## Mean nearest-neighbour distance of SrCd3F8 (Pm-3m) as a function of pressure

Target: mean nearest-neighbour distance of SrCd3F8 (Pm-3m) equal to 2.3079 Å (tolerance 0.0030 Å). Varied: pressure. Method: PBEsol, Quantum ESPRESSO. No runs are provided outside the set 0, 2, 4, 6 and 8 GPa.

At 0 GPa, the first calculation yields 2.3620 Å. Value so far: too high. Physically, pressure usually brings the atoms closer together. The search therefore moves to 4 GPa, with the result 2.3328 Å. A linear estimate based on the last two runs gives 7.4 GPa. The closest available setting is 8 GPa. It yields 2.3082 Å. With 2.3082 Å at 8 GPa, the target of 2.3079 Å is met after three runs.